## Electronic permittivity of BaO (rock salt) as a function of share of Ba replaced by Sr

Target: an electronic permittivity of 3.674 for BaO (rock salt), within 0.020. Variable: share of Ba replaced by Sr. Method: r2SCAN in the unnamed plane-wave code. The calculations can be done at 0, 25, 50, 75 and 100 % and at no other setting.

At 75 %, the first run gives 3.621. The result is below the target. To find the direction, a second run is made at 100 %. Result: 3.516. The step went the wrong way. At 50 %, on the opposite side, the value is 3.714. The search ends without a match. The target 3.674 falls between the results for 50 % and 75 %, two neighbouring settings. Neither lies within the tolerance. 50 % comes closest, at 3.714. Linear interpolation puts the target near 61 %.